Searching crystals of four elements for a wanted effective hole mass

The goal is to find, among 10 crystals of four elements, one with an effective hole mass of 0.879 mₑ to within 0.070 mₑ. We compute the effective hole mass candidate by candidate, using WC in SIESTA. These calculations start from structures relaxed earlier with another method, namely PBEsol.

From earlier calculations we already know the minimum direct gap of each candidate:

| candidate | structure | minimum direct gap (eV) |
|---|---|---|
| MgCd4Te2Se3 | R3m | 0.404 |
| YScGaN3 | Imm2 | 1.547 |
| Li16Ta2As8O | R-3 | 1.837 |
| Ga2CdGeN4 | I-4 | 0.951 |
| SrLaGaO4 | I4mm | 3.534 |
| ZnCdHgTe3 | Imm2 | 0.407 |
| YScInN3 | Imm2 | 1.451 |
| ScTaSn2O6 | Fm-3m | 1.788 |
| Sr3HfSnO7 | I4mm | 3.263 |
| TaNbIn2O8 | P2 | 3.470 |

So for crystals of four elements, earlier results say the minimum direct gap and the effective hole mass mostly rise together. A larger minimum direct gap tends to mean a larger effective hole mass, and we pick on that basis. Starting with ZnCdHgTe3, we get an effective hole mass of 0.089 mₑ. This undershoots. The search turns to ScTaSn2O6, whose minimum direct gap is larger at 1.788 eV. The result is 0.374 mₑ. Below the target. Next is Sr3HfSnO7, whose minimum direct gap is larger at 3.263 eV, giving 1.329 mₑ. The result exceeds the target, and the search turns to a smaller minimum direct gap. The choice is Li16Ta2As8O, at 1.837 eV, which yields 0.918 mₑ. So the search is over, since this crystal is the one being looked for.